**The band gap of crystals of four elements: a screening for a specified value**

Calculations with mBJ in VASP 6.6.1 are used to find which of 10 crystals of four elements has a band gap of 1.867 eV to within 0.100 eV, treating one candidate at a time. The geometries were not optimized with the present method. They had been relaxed with PBEsol in advance.

The table below gives the known mean atomic mass of every candidate.

| candidate | structure | mean atomic mass (u) |
|---|---|---|
| ScAl2GaO6 | Imm2 | 26.5 |
| Zn4Te2SeS | C2 | 78.5 |
| KCrAs2S7 | C2 | 42.3 |
| ZrSi2GeO8 | Pm | 29.0 |
| Nb2ZnCdS7 | C2 | 53.5 |
| CsHSeO4 | P2_1/c | 39.6 |
| K3Na3Au6As4 | Cm | 104.2 |
| LiIn2AgS4 | I-4 | 59.1 |
| ZnSi2SnO7 | C2 | 32.0 |
| AlGaIn2N4 | R3m | 47.8 |

Earlier results for crystals of four elements show that those with a higher mean atomic mass mostly have a smaller band gap. This guides the choice of candidates.

1. The first crystal taken up is ScAl2GaO6, and its band gap is found to be 4.588 eV.
2. The result lies above the target. Moving to a higher mean atomic mass, the next candidate is LiIn2AgS4 (59.1 u), which gives 2.283 eV.
3. To bring the result down, a candidate with a higher mean atomic mass is needed. The next calculation is for Zn4Te2SeS, with a mean atomic mass of 78.5 u, and gives 2.219 eV.
4. As the value is too high, a candidate with a higher mean atomic mass is selected, namely K3Na3Au6As4, with 104.2 u. Its result is 0.943 eV.

No remaining candidate has a mean atomic mass in the range indicated by the search, from 78.5 u to 104.2 u, and the search is therefore closed. That range follows from the results so far together with the rule applied throughout. Of the crystals computed, Zn4Te2SeS came closest, with 2.219 eV.